Target formation energy among crystals that contain lead

Among 9 crystals that contain lead, we search for one with a formation energy of 0.23 eV/atom, within 0.05 eV/atom. Candidates are calculated one at a time with LDA in SIESTA.

The table lists the known mean atomic mass of every candidate.

| candidate | mean atomic mass (u) |
|---|---|
| CdSnPb (Fmmm) | 146 |
| CdPbTe2 (R-3m) | 144 |
| MgPb5Se2S4 (Amm2) | 112 |
| GeSn3Pb4 (P2) | 157 |
| PbO2 (rutile) | 80 |
| GePbC2 (P-4m2) | 76 |
| CdPbTe2 (P-6m2) | 144 |
| PbSeO3 (P2_1/m) | 67 |
| Ba2GePbO6 (P4/mmm) | 65 |

The choice is guided by earlier results for crystals that contain lead: where the mean atomic mass is higher, the formation energy is mostly higher as well. The first candidate is Ba2GePbO6, with a formation energy of -2.25 eV/atom. The result is too low. Next is GeSn3Pb4, whose mean atomic mass is higher (157 u), giving 0.20 eV/atom. The search ends with GeSn3Pb4, whose value of 0.20 eV/atom meets the target, after two runs.